Screening crystals that contain strontium by volume per atom

The task is to find, among 10 crystals that contain strontium, a crystal whose volume per atom is 29.8 Å³ within 0.4 Å³. Each candidate is calculated in turn with PW91, using SIESTA. Known values of the mean atomic mass for the candidates are listed here.

| candidate | structure | mean atomic mass (u) |
|---|---|---|
| Sr2ZrHfO6 | I4/m | 54.09 |
| SrCaTi2O6 | Fm-3m | 31.94 |
| Sr2HfSnO6 | P4/mmm | 56.84 |
| SrF2 | fluorite | 41.87 |
| Sr2TiRuS6 | I4/m | 51.65 |
| SrSi2Pb2 | P-3m1 | 111.64 |
| Sr2TiPbO6 | P4/mmm | 52.63 |
| Sr2TiNbS6 | P4/mmm | 50.84 |
| Sr2ZrNbO6 | P4/mmm | 45.54 |
| Sr2HfTiO6 | P4/mmm | 49.76 |

Guide for the search: in earlier results for crystals that contain strontium, a higher mean atomic mass mostly came with a larger volume per atom.

We start with Sr2HfSnO6 and obtain 14.2 Å³. Below the target: the next choice is SrSi2Pb2, with a higher mean atomic mass of 111.64 u, giving 29.7 Å³. After two runs, SrSi2Pb2 gives 29.7 Å³ and meets the target.